Goal: find among 9 crystals of space group P3m1 a crystal whose elastic constant C33 is 86 GPa, within 10 GPa. Each candidate was calculated separately with PET-OMAD-S in UPET.

Earlier calculations had given the mean nearest-neighbour distance for every candidate, as shown in the following table.

| candidate | mean nearest-neighbour distance (Å) |
|---|---|
| Al3SbAsP | 2.447 |
| TaNb5CN5 | 2.165 |
| Al3Ga2BSb6 | 2.555 |
| Zr5HfCN5 | 2.273 |
| MgZn2CdTe4 | 2.678 |
| AlWPC | 2.108 |
| NbWC | 2.136 |
| Zn2Hg2SeS3 | 2.417 |
| Ga2CS | 2.066 |

For crystals of space group P3m1, earlier results indicated that the elastic constant C33 is mostly lower where the mean nearest-neighbour distance is larger. The choice was guided by this.

The first candidate was TaNb5CN5, and its elastic constant C33 came out as 428 GPa.

This was too high, so a crystal with a larger mean nearest-neighbour distance came next: Al3Ga2BSb6, whose mean nearest-neighbour distance is 2.555 Å. It gave 121 GPa.

Too high. The next candidate, MgZn2CdTe4, had a larger mean nearest-neighbour distance of 2.678 Å and came out at 81 GPa.

So this was the crystal in question, found after three runs.